# Screening crystals that contain silicon for a target transverse speed of sound

The aim is to find, among 10 crystals that contain silicon, one with a transverse speed of sound of 4.1 km/s within 0.1 km/s. Candidates are calculated one by one using MACE-MPA-0 in MACE. Values of volume per atom from earlier calculations are available for all candidates:

| candidate | structure | volume per atom (Å³) |
|---|---|---|
| ZrNbSiN | R3m | 14.84 |
| Si3C2O10 | C2 | 15.64 |
| NiPd2RuSi8 | Cm | 15.25 |
| YScSi2O7 | C2/m | 12.56 |
| ZrFe6Si5Ge | P-6m2 | 12.55 |
| Si3Sn | P-4m2 | 23.98 |
| TiSiC2 | R3m | 11.79 |
| BaZrAl4Si2Ge2 | P2/m | 21.44 |
| FeSi | CsCl type | 10.17 |
| Si2GeC | I-42d | 15.06 |

Earlier results for crystals that contain silicon show that those with a larger volume per atom mostly have a lower transverse speed of sound, and this guides the choice of the next candidate. The first candidate is Si3C2O10, with a calculated transverse speed of sound of 3.7 km/s. Since the value is too low, YScSi2O7 is tried next because of its smaller volume per atom of 12.56 Å³. Its result is 4.1 km/s. The value is close enough to 4.1 km/s, so this is the crystal required.